The target is a band gap of 0.41 eV, within 0.10 eV, among 13 crystals of space group I4/mcm. Each candidate is calculated separately with r2SCAN in GPAW 26.7.0. Known values of formation energy from earlier calculations:

```
candidate	formation energy (eV/atom)
RhPb2	-0.1428
HgPbSe2	-0.3371
Zr2Rh	-0.6055
AgAuI2	0.0458
InTlTe2	-0.4846
CuAgI2	0.0469
KHF2	-2.4221
GaTlSe2	-0.6807
Ti2Rh	-0.4757
K4PbTe3	-0.9521
RbInTe2	-0.9054
ScTlSe2	-1.2835
HfPbO3	-2.7402
```

For crystals of space group I4/mcm, earlier results link a higher formation energy to lower values of band gap in most cases, which guides the choice of candidate.

The search starts with GaTlSe2: 0.80 eV. This is more than the target, which points toward a higher formation energy. InTlTe2, with −0.4846 eV/atom, gives 0.87 eV. Against the rule of thumb, InTlTe2 moved the result away from the target. The formation energy alone does not decide, and the search continues. Since the result exceeds the target, HgPbSe2 is chosen next for its higher formation energy of −0.3371 eV/atom. Its value is 0.35 eV. That meets the target of 0.41 eV, and the search stops after three runs.